### Choosing pressure to set the volume per atom of Ge (diamond)

I search for the pressure that brings the volume per atom of Ge (diamond) to 22.32 Å³ ± 0.03 Å³, calculating with r2SCAN in GPAW 26.7.0. The settings I can compute are limited to 0, 0.5, 1 and 2 GPa.

Starting at 0 GPa, I get 22.93 Å³. Result so far: too high. It is known that pressure lowers the volume per atom, which points to 1 GPa. That run gives 22.62 Å³. From a straight line through the last two points, the target lies at roughly 1.97 GPa. I use 2 GPa and get 22.33 Å³. The value is close enough to 22.32 Å³, so I end the search after three runs.